## Picking one of the crystals of space group I4/mmm by its bulk modulus

The search runs over 12 crystals of space group I4/mmm. The target bulk modulus is 170 GPa, within 8 GPa. One candidate at a time gets a PET-OMat-S calculation in UPET. The table below lists the mean nearest-neighbour distance for each candidate. These values come from earlier calculations.

```
candidate    mean nearest-neighbour distance (Å)
TaNbGe                                    2.6768
Nb8Ru                                     2.8151
Nb4CrN5                                   2.1498
Al2Fe                                     2.4845
LaMnPb2                                   3.1076
Ba2HfSe2S2                                2.7724
Ti4CN3                                    2.1197
Ta4AlCo8Ag3                               2.5341
TiCr2Ga5                                  2.6295
Ni2Cu2Ru                                  2.4958
BaZn2B2                                   2.4308
Co2Ni                                     2.4621
```

We can lean on earlier results for crystals of space group I4/mmm. In those, the bulk modulus is mostly lower where the mean nearest-neighbour distance is larger. So we pick candidates with that in mind.

1. We calculate LaMnPb2 first and get 47 GPa.
2. The result is too low, so the next mean nearest-neighbour distance should be smaller. TaNbGe has 2.6768 Å. It gives 167 GPa.

This is close enough to 170 GPa. So this crystal is the one we wanted.